To find the biaxial strain in the (001) plane that brings the minimum direct gap of GaP (zinc blende) to 2.404 eV within 0.020 eV, runs with G0W0@LDA in ABINIT are made at several settings. Prior to the calculations, PBEsol was used to relax the crystal structures. Runs could be performed at -0.8, 0, +0.8 and +1.6 % and at no other settings.

A first calculation at +0.8 % gives 2.529 eV.

The value exceeds the target, and with only one run the direction is unknown. A second run at +1.6 % gives 2.396 eV. That result is within the tolerance, and no further runs were needed.